## Finding the pressure at which Ir (fcc) reaches a target volume per atom

Target: a volume per atom of 13.963 Å³ for Ir (fcc), with a tolerance of 0.030 Å³. We vary the pressure and calculate each case with MEAM in LAMMPS 22 Jul 2025. Only 0, 5, 10 and 15 GPa are possible settings for a run here.

We start at 0 GPa and get 14.156 Å³. We are too high at the moment. We know that pressure lowers the volume per atom. That points to 10 GPa, which gives 13.803 Å³. From the last two runs, a straight line gives about 5.5 GPa. Closest available is 5 GPa, which gives 13.973 Å³. The result matches 13.963 Å³ within the tolerance, which ends the search after three runs.